**Target mean nearest-neighbour distance of TaN (P-62m): search over biaxial strain in the (0001) plane**

Runs with PBEsol in GPAW determine at which biaxial strain in the (0001) plane the mean nearest-neighbour distance of TaN (P-62m) comes to 2.0769 Å, within 0.0020 Å. No settings other than -3, -2, -1 and 0 % are available for runs.

The first run, at -3 %, gives 2.0448 Å. The current value is too low. It is known that stretching a crystal usually moves its atoms apart. The next setting is therefore -2 %, giving 2.0553 Å. A straight line through the last two runs reaches the target at about +0.1 %. The nearest available setting, 0 %, gives 2.0779 Å. This meets the target within the tolerance. The search ends after three runs.